Search over pressure for a chosen volume per atom of ScTiN2 (P4/mmm)

The question here is which pressure brings the volume per atom of ScTiN2 (P4/mmm) to 10.02 Å³, within 0.03 Å³. I ran r2SCAN in VASP 6.6.1 to find it. The available runs cover 0, 5, 10 and 15 GPa and nothing in between.

At 0 GPa the result is 10.41 Å³. With the value too high, I used what is known from physics: pressure lowers the volume per atom. That pointed me to 5 GPa, and the run gave 10.21 Å³.

By a linear estimate from the last two runs, the target lies near 9.8 GPa. I run the closest available setting, 10 GPa, and get 10.03 Å³. That is close enough, so no further runs were needed.